### Finding the strain along [0001] under uniaxial stress that gives CoSnO3 (R-3) a chosen density

We want the density of CoSnO3 (R-3) to come to 6.736 g/cm³, give or take 0.004 g/cm³, by changing the strain along [0001] under uniaxial stress. Each run is a calculation with PBEsol in VASP. Only the following settings are available for runs: -3, -2, -1 and 0 %.

A first calculation at 0 % yields 6.683 g/cm³. Here stretching a crystal usually lowers its density. With the value so far too low, that places the next run at -1 %, and the result there is 6.709 g/cm³. A straight line through the last two runs reaches the target at about -2.0 %. The nearest available setting is -2 %, which gives 6.736 g/cm³. Since this is within the tolerance, the search is finished after three runs.